Search over biaxial strain in the (10-10) plane for the mean nearest-neighbour distance of ZnCdO2 (P3m1)

Search over biaxial strain in the (10-10) plane for ZnCdO2 (P3m1). Goal: mean nearest-neighbour distance = 2.053 Å within 0.001 Å. Runs: SevenNet-l3i5, SevenNet. Runs are available only at -0.75, 0, +0.75 and +1.5 %.

The first calculation, at +1.5 %, gives 2.058 Å. Because stretching a crystal usually moves its atoms apart, a value that is too high calls for a step toward 0 %. Run at 0 %: 2.052 Å. This is within the tolerance around the target of 2.053 Å, so the search ends here after two runs.